Which of the crystals that contain cadmium has the effective electron mass I was after

To find which of 9 crystals that contain cadmium reaches an effective electron mass of 0.26 mₑ (within 0.01 mₑ), I ran AM05 in VASP on one candidate after another. All geometries had been relaxed with PBEsol before I ran these calculations.

Earlier calculations give the band gap of each candidate, listed in the table below.

| candidate | band gap (eV) |
|---|---|
| MgCd2Se2S (Cmc2_1) | 1.491 |
| HfCd2SnO6 (R3) | 2.008 |
| HfZnCdSnO6 (R3) | 2.272 |
| Mg2ZnCdO4 (P4mm) | 0.678 |
| Zn2Cd2TeSe2S (P3) | 0.953 |
| MgCd2Te2Se (P3m1) | 0.651 |
| MgZnCd4Te4Se2 (P3m1) | 0.561 |
| CdPb2Te3 (C2) | 0.662 |
| Cd4TeS3 (Cm) | 0.477 |

Earlier results for crystals that contain cadmium suggest that the effective electron mass is mostly larger when the band gap is larger. That guided my choice. The first candidate is CdPb2Te3, and its effective electron mass comes out as 0.21 mₑ. The value is too low, so Mg2ZnCdO4 is tried next for its larger band gap of 0.678 eV. It gives 0.25 mₑ. So this is the crystal I was looking for.